HSE06 calculations with VASP 6.6.1 locate the biaxial strain in the (0001) plane giving Mg3Sb2 (P-3m1) a minimum direct gap of 1.23 eV (tolerance 0.04 eV). Structures were relaxed beforehand with r2SCAN. Calculations are available only at -3, -1.5, 0, +1.5 and +3 %.

The first run, at 0 %, gives 1.80 eV.

Since the result is too high and a single run fixes no direction, -1.5 % is tried next and gives 2.02 eV.

From a straight line through the last two points, the target lies near +3.9 %. The run at +3 %, closest to it, yields 1.24 eV.

This satisfies the tolerance, and the search is complete after three runs.